## Which of the crystals that contain indium reaches the target elastic constant C11

The study searches 16 crystals that contain indium for one with an elastic constant C11 of 247.69 GPa, within 10.00 GPa. We compute the elastic constant C11 for one candidate after another, using PBEsol in CP2K.

Each candidate already has a calculated volume per atom, shown in the table.

```json
[
  {"candidate": "In3IBr2 (P-6m2)", "volume per atom (Å³)": 35.882},
  {"candidate": "InAs (rock salt)", "volume per atom (Å³)": 23.072},
  {"candidate": "ScInN2 (P4/mmm)", "volume per atom (Å³)": 12.051},
  {"candidate": "YInN2 (R-3m)", "volume per atom (Å³)": 13.540},
  {"candidate": "LiInSe2 (I4_1/amd)", "volume per atom (Å³)": 21.977},
  {"candidate": "In2Au (antifluorite)", "volume per atom (Å³)": 23.347},
  {"candidate": "InPd (CsCl type)", "volume per atom (Å³)": 17.358},
  {"candidate": "SrIn2 (P6/mmm)", "volume per atom (Å³)": 29.471},
  {"candidate": "In2AsN (P-4m2)", "volume per atom (Å³)": 21.599},
  {"candidate": "InN (rock salt)", "volume per atom (Å³)": 12.805},
  {"candidate": "In3SbAs2 (P3m1)", "volume per atom (Å³)": 31.082},
  {"candidate": "InC (rock salt)", "volume per atom (Å³)": 13.773},
  {"candidate": "Li2InCd (F-43m)", "volume per atom (Å³)": 18.591},
  {"candidate": "InP (rock salt)", "volume per atom (Å³)": 20.684},
  {"candidate": "LaIn (CsCl type)", "volume per atom (Å³)": 29.941},
  {"candidate": "CaIn3 (Cu3Au type)", "volume per atom (Å³)": 25.266}
]
```

Among crystals that contain indium, a larger volume per atom mostly goes with a lower elastic constant C11, according to earlier results. The search uses this to pick the next candidate. Our first calculation, on InAs, returns 148.30 GPa. The value falls short, so we move to Li2InCd, with a smaller volume per atom of 18.591 Å³. It returns 54.13 GPa. The result for Li2InCd moves away from the target, against the rule of thumb, so the volume per atom is not all that counts. The search goes on. Since the value lies below the target, we choose a smaller volume per atom and calculate ScInN2 (12.051 Å³), which gives 377.54 GPa. From a linear estimate, the target lies at a volume per atom of about 14.677 Å³. Among the candidates left, InC is closest with 13.773 Å³, giving 241.18 GPa. That matches the target of 247.69 GPa, and the search stops after four runs.